Determination of the biaxial strain in the (001) plane at which Sc2AlInN4 (P2/m) attains a target band gap

For Sc2AlInN4 (P2/m), the biaxial strain in the (001) plane giving a band gap of 2.54 eV, with a tolerance of 0.01 eV, was searched for. The calculations were carried out at the HSE06 level using VASP. The geometries used were obtained from a preceding relaxation with LDA. Calculations can be performed only at the following settings: -1.5, -1, -0.5 and 0 %.

The first run, at −0.5 %, gave 2.58 eV. With the value above the target and only one run available, a second point was required. At −1 %, 2.54 eV was obtained. The target of 2.54 eV is thus met within the tolerance, and the search is ended after two runs.